# Strain along [100] under uniaxial stress as a control on the volume per atom of HfTiN (Cmmm)

We ask at which strain along [100] under uniaxial stress the volume per atom of HfTiN (Cmmm) reaches 13.433 Å³, within 0.006 Å³, and answer this with calculations using PBEsol in VASP 6.6.1. Runs are available at -1.5, -1, -0.5 and 0 % and at no other settings.

At 0 %, the first calculation yields 13.515 Å³.

The current result is too high, and stretching a crystal usually gives it more volume. The next run therefore uses −1 % and yields 13.430 Å³.

The value now falls within the tolerance, which ends the search after two runs.